Search among crystals of three elements for a given density

I want to find which of the 14 crystals of three elements reaches a density of 4.3 g/cm³, within 0.3 g/cm³. To answer this I calculate one candidate at a time with MACE-MPA-0 in MACE.

I start from the mean atomic mass, which is available for all candidates:

| candidate | structure | mean atomic mass (u) |
|---|---|---|
| MgPbSe2 | I4/mcm | 97.36 |
| HfSnO4 | I4_1/a | 60.20 |
| TiSO | Cmmm | 31.98 |
| FeNi3B4 | Pm | 34.40 |
| Si3Sn2C | Cm | 55.61 |
| KHgSe | C2/m | 106.22 |
| TiCo2Pd | P4mm | 68.04 |
| Hf2CuPt | P4/mmm | 153.90 |
| Ta2NbN3 | P3 | 82.80 |
| MgCu5O6 | P3m1 | 36.50 |
| Al4NiCu3 | Im-3m | 44.66 |
| MnAlO3 | P-1 | 25.98 |
| TiMoN2 | R-3m | 42.96 |
| ScFeO3 | R3c | 29.76 |

For crystals of three elements, earlier results link a higher mean atomic mass to a higher density in most cases. That guided which candidate I took.

First run: KHgSe, giving 5.5 g/cm³.

The value lies above the target, which points to a lower mean atomic mass. The next candidate is Ta2NbN3, with 82.80 u, and it yields 12.2 g/cm³.

The rule of thumb fails for Ta2NbN3, whose result is further from the target. I note that mean atomic mass is not decisive and go on. Since the result is above the target, I picked a crystal with a lower mean atomic mass: MnAlO3, at 25.98 u. It gives 4.4 g/cm³.

This is the crystal I was looking for, so the search ends here.